One by one, 14 crystals of two elements can be calculated with PBE in FLEUR MaX-R8.1. The question is which of them has an effective electron mass of 0.281 mₑ, within 0.010 mₑ. These calculations start from structures that had already been relaxed with PBEsol. Earlier calculations supply one number per candidate, the minimum direct gap:

```
candidate            minimum direct gap (eV)
GaP (wurtzite)                         1.395
KF (rock salt)                         6.287
CaS (rock salt)                        3.120
SrTe (rock salt)                       2.416
CaTe (rock salt)                       2.561
BAs (wurtzite)                         2.178
AlN (zinc blende)                      4.133
Li3Sb (P6_3/mmc)                       1.894
SiGe (P-3m1)                           0.644
CaO (rock salt)                        4.009
K2Se (antifluorite)                    2.357
TlCl (CsCl type)                       1.927
CaF2 (fluorite)                        7.666
ZrO2 (fluorite)                        3.846
```

A pattern from earlier results for crystals of two elements helps here: those whose minimum direct gap is larger mostly have an effective electron mass that is larger.

The first candidate is CaF2, with an effective electron mass of 0.554 mₑ.

Since the result is too high, the search turns to AlN, whose minimum direct gap is smaller at 4.133 eV. Its result is 0.373 mₑ.

A linear estimate from the last two results points to a minimum direct gap near 2.337 eV. The closest remaining candidate is K2Se, with 2.357 eV, and its result is 0.324 mₑ.

A straight-line estimate from the last two runs calls for a minimum direct gap of around 0.798 eV. Next comes SiGe, the nearest remaining candidate at 0.644 eV, which gives 0.216 mₑ.

If the last two results are joined by a straight line, the target falls at a minimum direct gap of roughly 1.675 eV. Of the remaining crystals, Li3Sb (1.894 eV) is nearest, and it yields 0.280 mₑ.

The value lies within the tolerance, which makes this crystal the answer to the search.